Using Tersoff as run in LAMMPS, calculations are performed for SiO2 (Ima2) at several values of the biaxial strain in the (100) plane until its volume per atom lies within 0.020 Å³ of 18.641 Å³. The calculations are possible at the settings -2.25, -1.5, -0.75 and 0 % and at no others.

As a starting point, a run at 0 % yields 18.766 Å³.
So far the value is too high. Since stretching a crystal usually gives it more volume, the next setting should lie on the side that corrects this, and -1.5 % was chosen. It gave 18.521 Å³.
A linear estimate from the last two points puts the target at roughly -0.77 %. The next run is therefore made at -0.75 %, the nearest available setting, and gives 18.647 Å³.
The value now agrees with the target of 18.641 Å³ within the tolerance, and the search is complete after three runs.

The runs discussed so far are summarised in the table below, which keeps the order in which they were performed.

\begin{tabular}{lr}
\hline
strain (\%) & volume per atom (Å³) \\
\hline
0 & 18.766 \\
-1.5 & 18.521 \\
-0.75 & 18.647 \\
\hline
\end{tabular}